### Crystals that contain antimony: screening by c-axis lattice thermal conductivity at 300 K

Calculations with PET-OMAD-S in UPET 0.3.1 are used to identify, among 12 crystals that contain antimony, a crystal with a c-axis lattice thermal conductivity at 300 K of 8.9 W/(m K), within 0.6 W/(m K). Candidates are taken one at a time.

Earlier calculations give the following values of Debye temperature for the candidates.

| candidate | structure | elastic Debye temperature (K) |
|---|---|---|
| InAlSb2 | P3m1 | 220 |
| In2SbP | P-4m2 | 224 |
| AlGa2Sb3 | I-4m2 | 249 |
| Al6SbAs4P | P3m1 | 348 |
| AlGaSbAs | R3m | 284 |
| Al2InSbP2 | I-4m2 | 322 |
| AlGaSbAs | P3m1 | 276 |
| Ga5Sb4As | R3m | 244 |
| Al2InSb3 | I-4m2 | 241 |
| GaB2Sb3 | P3m1 | 308 |
| AlIn3Sb4 | P3m1 | 204 |
| Al2Ga4Sb3P3 | P3m1 | 295 |

Among crystals that contain antimony, earlier calculations indicate that those with a higher Debye temperature generally also have a higher c-axis lattice thermal conductivity at 300 K, and the selection was made on this basis. Starting with Ga5Sb4As, the calculated value is 14.5 W/(m K). Since the result is too high, InAlSb2 is chosen next for its lower Debye temperature of 220 K. Its calculated value is 8.9 W/(m K). As the result lies within the tolerance, the search ended with this crystal.